**Search over pressure for a target lattice parameter c of ReMo (P3m1)**

Task: find the pressure at which ReMo (P3m1) has a lattice parameter c of 8.9256 Å (tolerance 0.0090 Å). Calculations are run with PET-OMAD-S in UPET. Only the settings 0, 4, 8 and 16 GPa are available for calculation.

The search begins at 0 GPa, which gives 9.1011 Å.

Because pressure usually shortens the lattice parameters, and the value obtained so far is too high, the search was moved to 4 GPa. This run gave 9.0527 Å.

The linear estimate is about 14.5 GPa. Nearest setting: 16 GPa. Result: 8.9246 Å.

This is within the tolerance, and the search ends.